This search covers 10 crystals of space group I-4m2 that contain arsenic. The aim is a mean nearest-neighbour distance of 2.644 Å, within 0.006 Å, calculated with PBEsol in the unnamed code, one crystal after another.

For guidance we list the known mean atomic mass of each candidate:

```
candidate    mean atomic mass (u)
In2CuAsSe2                  87.67
AlSb4As3P2                  80.07
SrNiCuAs2                   71.94
SrTaNiAs2                   95.42
KMnRuAs2                    68.99
AlGa5In2As8                 75.29
Ga3As2N                     62.17
Ga2AgAsSe2                  80.03
AlGa2As3                    65.20
Al2In3As5                   77.30
```

Within crystals of space group I-4m2 that contain arsenic, earlier results show that a higher mean atomic mass mostly means a larger mean nearest-neighbour distance. The search relies on this rule for these crystals only. AlGa5In2As8 goes first, with a mean nearest-neighbour distance of 2.482 Å. Too low. We pick In2CuAsSe2 with a higher mean atomic mass of 87.67 u and obtain 2.510 Å. Below target, so a higher mean atomic mass is next: SrTaNiAs2 (95.42 u) gives 2.648 Å. That settles it. This crystal is the one sought, found after three runs.